At which biaxial strain in the (010) plane does the mean nearest-neighbour distance of HfTi2VO8 (P2) reach 1.889 Å, within 0.001 Å? This is answered with PBEsol calculations in the unnamed code. Calculations can be carried out only at the following settings: -0.8, 0, +0.8 and +1.6 %.

The search starts at 0 %, which gives 1.877 Å. Physically, stretching a crystal usually moves its atoms apart. The value so far being too low, the next run uses +1.6 % and produces 1.889 Å. The search is complete, since this value is within the tolerance.